This section finds the biaxial strain in the (001) plane at which the mean nearest-neighbour distance of HfGeO4 (P-42_1m) comes to 1.9286 Å, within 0.0005 Å, using calculations with PBEsol in Quantum ESPRESSO. Calculations are available only at -1.2, 0, +1.2 and +2.4 %.

The calculation at +2.4 %, the first in the series, gives 1.9376 Å. The value found up to this point is too high. Stretching a crystal usually moves its atoms apart, so the search moves to 0 %, where the result is 1.9348 Å. The last step went the right way but not far enough, so the next run is at −1.2 %, further on. It gives 1.9285 Å. Since the value is now within the tolerance, no further runs are needed. The search took three runs in all. By interpolation between the runs, the setting for exactly 1.9286 Å is about −1.18 %.